## Finding the crystal among crystals that contain selenium with the wanted effective hole mass

This search goes through 13 crystals that contain selenium looking for an effective hole mass of 0.289 mₑ, within 0.020 mₑ. We run PBE in VASP on one candidate at a time.

From previous calculations we know the band gap for every candidate. Here they are:

| candidate | structure | band gap (eV) |
|---|---|---|
| GeSn2Te2Se | P3m1 | 0.38 |
| Cd3SeS2 | Cm | 0.82 |
| Hg2Pb2SeS3 | R3m | 0.50 |
| MgZn3Se4 | P-43m | 1.42 |
| Zn2Cd2Se3S | Fmm2 | 0.80 |
| BaLi2SnSe4 | I-42m | 1.61 |
| Zn3CdSe4 | R3m | 0.73 |
| Cd4SeS3 | P-43m | 0.87 |
| Y2SeO2 | P-3m1 | 2.15 |
| Pb7SeS6 | R3m | 0.98 |
| Mg2Zn2TeSe3 | Cm | 1.40 |
| Y2CdSe4 | spinel | 0.62 |
| Zn3Cd4Te6Se | R3m | 0.46 |

Earlier results for crystals that contain selenium show that those with a larger band gap mostly have a larger effective hole mass. We use this to guide the choice.

Our first calculation, for Zn2Cd2Se3S, gives 0.213 mₑ.

The value is too low, so we went for Pb7SeS6, which has a larger band gap of 0.98 eV. It gives 0.760 mₑ.

A straight line through the last two results puts the target at a band gap of about 0.83 eV. Of the candidates left, Cd3SeS2 comes closest, with 0.82 eV, and it gives 0.271 mₑ.

That matches the target of 0.289 mₑ, so this crystal is our answer and the search is done.